For PtS (P4_2/mmc), I searched for the biaxial strain in the (100) plane that sets its strain normal to the plane to 5.081 %, within 0.500 %, using GFN1-xTB in tblite. I could only run the calculations at -3, -1.5, +1.5 and +3 %, so the answer has to come from those settings.

The first calculation, at -1.5 %, comes out at 2.469 %. So far the value was too low. It is well established that a crystal that is stretched in a plane usually gets thinner across it, so the next setting to try was -3 %, and it gave 4.906 %. Since this is within the tolerance, there was no need for another run.